We run UPET with PET-OMat-S at several values of the biaxial strain in the (010) plane until the density of Ba3SrBi2 (Immm) lies within 0.010 g/cm³ of 5.574 g/cm³. Runs are possible only at -1.5, -0.75, 0, +0.75 and +1.5 %, and the search therefore stays within this set.

At 0 %, the first calculation yields 5.604 g/cm³. The current value is too high. Since stretching a crystal usually lowers its density, the search moves to +0.75 %, which gives 5.548 g/cm³. The search ends without a match. Settings 0 % and +0.75 % sit next to each other and their results enclose 5.574 g/cm³, yet both miss the tolerance. The nearer one is +0.75 % at 5.548 g/cm³. Interpolating linearly between them gives roughly +0.40 %.